Selection of crystals that contain nitrogen by minimum direct gap

The task is to identify which of 14 crystals that contain nitrogen has a minimum direct gap of 1.47 eV, within 0.10 eV. The minimum direct gap is calculated for one candidate at a time with PBEsol+D3(BJ) in SIESTA. All crystal structures had been relaxed with r2SCAN before the present calculations were made.

Known values of the mean atomic mass for the candidates are as follows.

```json
[
  {"candidate": "SnH5CI3N2", "structure": "Amm2", "mean atomic mass (u)": 45.4},
  {"candidate": "Al3B5N8", "structure": "Cm", "mean atomic mass (u)": 15.4},
  {"candidate": "AlGa5N6", "structure": "P31m", "mean atomic mass (u)": 38.3},
  {"candidate": "Si3As3N", "structure": "P6_3/m", "mean atomic mass (u)": 46.1},
  {"candidate": "MgGa2SiN4", "structure": "I-42m", "mean atomic mass (u)": 31.0},
  {"candidate": "AlGaIn4N6", "structure": "P3", "mean atomic mass (u)": 53.3},
  {"candidate": "ZnGeN2", "structure": "Pna2_1", "mean atomic mass (u)": 41.5},
  {"candidate": "InAlN2", "structure": "P-6m2", "mean atomic mass (u)": 42.5},
  {"candidate": "Al3Ga3In2N8", "structure": "Pm", "mean atomic mass (u)": 39.5},
  {"candidate": "AlIn2BN4", "structure": "Cm", "mean atomic mass (u)": 40.4},
  {"candidate": "AlIn3N4", "structure": "Pm", "mean atomic mass (u)": 53.4},
  {"candidate": "Si2SnN4", "structure": "P2_1/m", "mean atomic mass (u)": 33.0},
  {"candidate": "As3N5", "structure": "Imm2", "mean atomic mass (u)": 36.9},
  {"candidate": "AlGaIn6N8", "structure": "P3m1", "mean atomic mass (u)": 56.1}
]
```

Previous results for crystals that contain nitrogen suggest that a higher mean atomic mass is mostly accompanied by a smaller minimum direct gap. The next candidate is chosen on this basis. The initial candidate is AlGaIn6N8, which gives 0.39 eV. The result lies below the target, so SnH5CI3N2 is taken next because of its lower mean atomic mass of 45.4 u. It gives 0.73 eV. Since the result falls short of the target, the next candidate should have a lower mean atomic mass. This is As3N5 (36.9 u), which gives 1.59 eV. Drawing a straight line through the two most recent results gives a mean atomic mass of roughly 38.1 u. Among those left, AlGa5N6 (38.3 u) is nearest and yields 2.31 eV. Contrary to the rule of thumb, the result for AlGa5N6 is further from the target than before. This shows that the mean atomic mass is not all that matters, and the search goes on. Since the result exceeds the target, the next candidate should have a higher mean atomic mass. This is InAlN2 (42.5 u), which gives 1.42 eV. This crystal meets the target of 1.47 eV within the tolerance and is the one sought.